Selecting among crystals that contain titanium by mean nearest-neighbour distance

Task: find which of 15 crystals that contain titanium has a mean nearest-neighbour distance of 2.77 Å, within 0.03 Å. Mean nearest-neighbour distance is calculated one candidate at a time with r2SCAN in VASP. The candidates, with their known mean atomic mass:

```
candidate    structure  mean atomic mass (u)
TiNb2C            R-3m                  61.4
TiSnO4            Pnc2                  38.4
TiNb2CoCu6        P4mm                  67.4
Ti2N          I4_1/amd                  36.6
Ti3Ga         P6_3/mmc                  53.3
TiMo3             Cmmm                  83.9
TiAlCo2         P4/mmm                  48.2
Ti5Si3Ge2         P2/m                  46.9
TiTaSiGe          Pmmn                  82.4
Ti5C2N3           C2/m                  30.5
TiNb3Al2Rh6      P-3m1                  83.2
ZrTi2NbSi4        Pmmm                  49.0
TiSi         rock salt                  38.0
EuTiO3          I4/mcm                  49.6
TiPd2Sn        Heusler                  94.9
```

Earlier results for crystals that contain titanium show that those with a higher mean atomic mass mostly have a larger mean nearest-neighbour distance. This guides the choice of the next candidate. The first candidate is Ti2N, with a mean nearest-neighbour distance of 2.05 Å. The value is too low. TiMo3, whose mean atomic mass is higher at 83.9 u, gives 2.71 Å. To raise the value, TiPd2Sn (mean atomic mass 94.9 u, so higher) is tried: 2.78 Å. That meets the target within the tolerance. This crystal is the one sought, and the search ends here.